This section determines, by MACE-MPA-0 calculations in MACE, the share of Ti replaced by Ta that brings the lattice parameter a of Ti3NbO8 (C2/m) to 9.7079 Å within 0.0200 Å. The set of permitted settings is restricted to 0, 33.3, 66.7 and 100 %.

Run 1: at 0 %, result 9.4187 Å.

An extreme setting was used first and gave a value below the target. The search is thus confined to the settings on the opposite side, of which 33.3 % is taken next. It yields 9.5646 Å.

Assuming a straight line through the last two results, the target lies near 66 %. The run is made at the closest available setting, 66.7 %, and gives 9.7216 Å.

The tolerance is met, and no further runs are needed. The search took three runs.